Finding the biaxial strain in the (001) plane that gives ZrHfTi2Mo2N6 (Pm) a chosen strain normal to the plane

Which biaxial strain in the (001) plane gives ZrHfTi2Mo2N6 (Pm) a strain normal to the plane of -2.07 %, within 0.20 %? To find out, we calculate the strain normal to the plane with PET-OMAD-S in UPET at several settings. We can carry out runs at -2, -1, +1 and +2 % and at no other settings.

The search opens with a run at -2 %, which gives 2.17 %. So far the value is too high. Physics gives a clear hint here: a crystal that is stretched in a plane usually gets thinner across it. Following that hint, we move to +1 % and obtain -1.05 %. By a straight-line estimate from the two latest runs, we need about +2.0 %. The closest setting is +2 %, which gives -2.10 %. This is within the tolerance, and the search ends here after three runs.

For reference, every run from the steps above is collected in the following table, in the order in which it was made.

```
strain (%)  normal strain (%)
-2                       2.17
1                       -1.05
2                       -2.10
```